A crystal with a maximum zone-centre phonon frequency without LO shift of 203.1 cm⁻¹ (tolerance 30.0 cm⁻¹) is sought among 11 crystals of space group P-42_1m. Each candidate is calculated in turn, using PBEsol in the unnamed code. The table below lists the volume per atom for each candidate, as obtained in earlier calculations.

\begin{tabular}{lr}
\hline
candidate & volume per atom (Å³) \\
\hline
MgTaNbO6 & 11.38 \\
BeTe3 & 29.04 \\
BaSe3 & 26.92 \\
RuWO4 & 10.70 \\
MgTe3 & 32.77 \\
GeSnO4 & 10.76 \\
WO3 & 13.90 \\
GeSnSe4 & 25.26 \\
TiVO4 & 9.98 \\
BaS3 & 23.65 \\
GeSnS4 & 21.40 \\
\hline
\end{tabular}

Among crystals of space group P-42_1m, earlier results indicate that a larger volume per atom mostly goes with a lower maximum zone-centre phonon frequency without LO shift. The choice of candidates was guided by this.

1. TiVO4 is calculated first: 736.7 cm⁻¹.
2. The value exceeds the target. A larger volume per atom is chosen, that of GeSnSe4 (25.26 Å³), giving 209.3 cm⁻¹.

The crystal sought is therefore this one. No further candidates were examined.